## Tuning the volume per atom of Ba2ZrPbO6 (P4/mmm) by strain along [001] under uniaxial stress

The workflow varies the strain along [001] under uniaxial stress for Ba2ZrPbO6 (P4/mmm). It stops when the calculated volume per atom is within 0.1 Å³ of 15.6 Å³. All runs use PW91 in SIESTA. Calculations are restricted to the settings -3, -1.5, 0, +1.5 and +3 %.

A first calculation is made at 0 %. It returns 15.9 Å³. The current value is too high. It is known that stretching a crystal usually gives it more volume. The search therefore moves to -1.5 %, which gives 15.8 Å³. A linear estimate from the last two runs puts the target near -4.5 %. The closest setting that can be used is -3 %. It gives 15.6 Å³. The result is close enough to the target. The search finishes after three runs.